## A crystal with the wanted minimum direct gap among crystals of space group I-4m2

Which of 10 crystals of space group I-4m2 has a minimum direct gap of 4.10 eV, within 0.10 eV? We calculate the minimum direct gap for one candidate at a time, with G0W0@PBEsol in VASP. All calculations use structures relaxed with PBE.

For guidance, the table gives the mean atomic mass of every candidate, already known.

| candidate | mean atomic mass (u) |
|---|---|
| Sc2GeSe4 | 68 |
| Al3AsP2 | 36 |
| Al3As2P | 44 |
| ScTaO4 | 48 |
| Y2ScInN4 | 49 |
| AlGa2As2P | 58 |
| ZrGeO4 | 38 |
| YTaO4 | 56 |
| AlGa2P3 | 43 |
| Ga3As2P | 65 |

Among crystals of space group I-4m2, a higher mean atomic mass has mostly gone with a smaller minimum direct gap in earlier results, and the choice follows this.

We start with AlGa2As2P. Its minimum direct gap comes out as 1.87 eV. Since the value is too low, we pick ZrGeO4, whose mean atomic mass is lower at 38 u. The result is 4.90 eV. A linear estimate from the last two results places the target near a mean atomic mass of 43 u. The closest remaining candidate is AlGa2P3, at 43 u, which gives 2.45 eV. With all three runs done, the search has not reached its target of 4.10 eV. The mean atomic mass sought should fall between 38 u and 43 u, as the results and the search rule indicate, but the untried candidates all lie outside that range. The closest value, 4.90 eV, belongs to ZrGeO4.